Matching a target effective hole mass within a set of crystals of space group C2/m

Which of 9 crystals of space group C2/m has an effective hole mass of 4.2 mₑ, within 0.1 mₑ? To find out, we calculate the effective hole mass for one candidate after another with r2SCAN in GPAW.

The table below collects the minimum direct gap for every candidate, taken from earlier calculations.

| candidate | minimum direct gap (eV) |
|---|---|
| Mg4ZnO5 | 4.8 |
| TiO2 | 3.4 |
| Si3SnO8 | 4.3 |
| Y2Sc2InN5 | 1.6 |
| ZrO2 | 5.2 |
| LiAsSe2 | 0.5 |
| SiSn3O8 | 2.2 |
| Mg2Ge3O8 | 4.4 |
| ZrSi3O8 | 3.7 |

For crystals of space group C2/m, earlier results suggest that the minimum direct gap and the effective hole mass mostly rise together, so those with a larger minimum direct gap tend to have a larger effective hole mass. This guides the choice.

A first calculation for Mg4ZnO5 gives an effective hole mass of 1.3 mₑ.

Below target. A candidate with a larger minimum direct gap is taken: ZrO2, minimum direct gap = 5.2 eV, giving 4.1 mₑ.

This is the crystal we were looking for, so the search ends here, after two runs.